# Selecting among crystals that contain titanium by density

The task is to find, among 13 crystals that contain titanium, a crystal whose density is 2.034 g/cm³ within 0.400 g/cm³. Each candidate is calculated in turn with PBE, using VASP 6.6.1.

The table below lists the mean atomic mass of every candidate, known beforehand.

```
candidate            mean atomic mass (u)
Cs4Ti (P-43m)                         116
TiNCl (Pmmn)                           32
TiB (zinc blende)                      29
Zr3TiB4 (Im-3m)                        46
HfTi4Si (P4/mmm)                       66
TiAl3 (P1)                             32
Ca2TiAlC6N6 (Fm-3m)                    19
TiGeSe4 (P1)                           73
Zr2Ti (cubic Laves)                    77
NaTi2 (P4/nmm)                         40
Hf3TiN4 (Pm-3m)                        80
TiPt (Pmma)                           121
Ti2C (P-4m2)                           36
```

The choice of candidate rests on a trend from earlier results for crystals that contain titanium. Those with a higher mean atomic mass mostly show a higher density.

1. Starting with Ti2C, the density comes out as 4.518 g/cm³.
2. Above the target: the next choice is Ca2TiAlC6N6, with a lower mean atomic mass of 19 u, giving 1.773 g/cm³.

This crystal is the one sought, and the search ends.